### Searching crystals of space group Pmmm for a chosen Young's modulus

The goal is a Young's modulus of 137 GPa, with a tolerance of 8 GPa, among 10 crystals of space group Pmmm. We work through them one by one with LDA calculations in the unnamed plane-wave code. From earlier calculations, we already know the mean nearest-neighbour distance of each candidate:

| candidate | mean nearest-neighbour distance (Å) |
|---|---|
| Sc2AlInN4 | 2.133 |
| MnGaNiRh | 2.518 |
| NiCuPdSb | 2.627 |
| ScAl2InN4 | 2.135 |
| Mn2FeCo | 2.371 |
| InNiCuPd | 2.618 |
| MnInNiRh | 2.624 |
| MnAlNiRh | 2.503 |
| BaCaTiRuO6 | 2.075 |
| MnAlNiIr | 2.530 |

Among crystals of space group Pmmm, a larger mean nearest-neighbour distance has mostly gone with a lower Young's modulus in earlier results, so we can use the mean nearest-neighbour distance as a guide.

First we calculate MnGaNiRh. The result is 217 GPa. The value is above the target, so we move to NiCuPdSb, with its larger mean nearest-neighbour distance of 2.627 Å. It gives 132 GPa. Since the result is within the tolerance of the target value, this is the crystal we wanted.